Matching a wanted volume per atom within crystals that contain lead

Among 15 crystals that contain lead, I looked for one with a volume per atom of 24.352 Å³, within 0.600 Å³. I calculated the volume per atom with PBEsol in VASP, one candidate at a time.

The mean atomic mass of each candidate was already known. I list it below.

```
candidate,structure,mean atomic mass (u)
Cd3Pb2SeS4,Imm2,95.88
CdPb2TeSe2,Imm2,135.39
Sn2Pb2TeSeS2,Pc,115.31
BaZr2PbO6,P4mm,62.30
Ca2SnPbO6,P4/mmm,50.21
Sr3PbO,Pm-3m,97.21
Cd2SnPb2Se5,R3m,115.28
Be3PbSe2S2,R3m,57.04
HgPb2H6,I4/mmm,69.00
PbSnS2,Imma,97.51
Fe4HgPb,P-6m2,105.19
Li2PbAsP,P4mm,65.40
ZrRuPb2O6,P4/mmm,70.27
ZnPbSe2,P4/mmm,107.63
LiScPb2O6,P-31m,56.23
```

The choice of candidates follows earlier results for crystals that contain lead: there, those whose mean atomic mass is higher mostly have a volume per atom that is larger as well.

The search began with LiScPb2O6, which gave a volume per atom of 12.643 Å³.

To bring the value up, I turned to a crystal with a higher mean atomic mass. That was Fe4HgPb, at 105.19 u, which gave 14.783 Å³.

The value lies below the target, so I went on to CdPb2TeSe2, whose mean atomic mass is higher (135.39 u). It gave 28.131 Å³.

Since the result was too high, the next candidate needed a lower mean atomic mass. I chose Sn2Pb2TeSeS2, with 115.31 u, and got 27.087 Å³.

The value lies above the target, so I went on to ZnPbSe2, whose mean atomic mass is lower (107.63 u). It gave 23.844 Å³.

This crystal is the one I was looking for, so the search ends here.